The question addressed here is at which share of Lu replaced by Sc the transverse speed of sound of LuMg (CsCl type) reaches 1.85 km/s, within 0.06 km/s, and calculations with UPET at the PET-OMAD-S level are used to answer it. It should be kept in mind that the available settings are limited to 0, 33.3, 66.7 and 100 %.

The opening run is made at 100 % and returns 3.01 km/s. A value that is too high at the very end of the range leaves only the settings on one side to be tried, and the search accordingly moved to 66.7 %, where the result was 2.38 km/s. Linear estimation from the two most recent results places the target near 39 %. The closest setting on offer is 33.3 %, where the result is 2.07 km/s. A straight line through the last two runs reaches the target at about 10 %, and the nearest available setting, 0 %, gives 1.87 km/s. Since this meets the target of 1.85 km/s within the tolerance, the search ended here, having required four runs in all.